Matching a target band gap within a set of crystals that contain boron

This search asks which of 10 crystals that contain boron reaches a band gap of 0.57 eV, within 0.10 eV. The band gap is computed for a single candidate at each step, with LDA in CP2K.

For every candidate, the mean atomic mass is already known and listed here.

```
candidate	structure	mean atomic mass (u)
BN	P-6m2	12
InB5As6	Amm2	52
Ga2BSbN2	P3m1	50
GaBP2	R3m	36
AlB5N6	P-62m	14
Sc3InB2N6	C2	30
AlB3As2N2	P3m1	30
BSb	zinc blende	66
BP	P-6m2	21
AlB2Sb3	Cmcm	69
```

For crystals that contain boron, earlier results suggest a simple guide: a higher mean atomic mass usually comes with a smaller band gap.

The search begins with Ga2BSbN2, which gives 0.00 eV. We need to go up, so we try a lower mean atomic mass: Sc3InB2N6 at 30 u, which gives 0.66 eV. With this result within the tolerance, we have found our crystal after two runs in total.